The aim here is a band gap of 2.903 eV for Na2SrGeS4 (I-42m), to within 0.006 eV, by adjusting the strain along [001] under uniaxial stress. Each trial is a calculation with r2SCAN+D3(BJ) in GPAW 26.7.0. The crystal structures used here had been relaxed beforehand with a different method, r2SCAN. Only the following settings can be computed: -3, -1.5, 0, +1.5 and +3 %.

We begin at 0 %, which gives 2.930 eV. The value is above the target, but from one run we cannot yet tell which way the setting should change. A second run at −3 % gives 2.997 eV. Following a straight line through the latest two runs leads to roughly +1.2 %. At +1.5 %, the closest setting, the value is 2.904 eV. The value now falls within the accepted range around the target, so the search is complete after three runs.